The aim here is to find the pressure at which Sr2ZrTiO6 (I4/m) attains a band gap of 2.684 eV, to within 0.009 eV. The band gap is computed with PBE in the unnamed code. No settings other than 0, 2, 4, 6 and 8 GPa were considered in the runs.

At 0 GPa, the initial run returns 2.637 eV. A value that is too low at the very end of the range leaves only one direction open. The search accordingly moves to 2 GPa, where the result is 2.683 eV. The value falls within the tolerance, and the search stops here, having used two runs.